This entry records a search for the pressure at which Sr2AlSbO6 (Fm-3m) has a density of 6.054 g/cm³, to within 0.030 g/cm³. All runs use PBE in Quantum ESPRESSO 7.5. Calculations could be carried out only at the following settings: 0, 5, 10, 15 and 20 GPa.

The series began at 0 GPa, with a result of 5.727 g/cm³.

Given that pressure raises the density, a value that is too low indicates on which side the next setting should lie. Accordingly, 10 GPa was chosen and gave 6.064 g/cm³. This result falls within the accepted tolerance around the target of 6.054 g/cm³. No further setting was tested.